At what pressure does the band gap of CaHfO3 (cubic perovskite) reach 5.25 eV, within 0.01 eV? Calculations with G0W0@LDA in ABINIT answer this. Structures were relaxed beforehand with PBE. The choice of setting is limited to 0, 2, 4, 6 and 8 GPa.

Starting at 4 GPa gives a value of 5.40 eV. The value is above the target. A second run at 6 GPa is needed to find the direction. It gives 5.48 eV. By a straight line through the last two results, the target lies at about 0.2 GPa. 0 GPa is the nearest setting that can be used. It gives 5.24 eV. This lies close enough to the target of 5.25 eV. The search stops after three runs.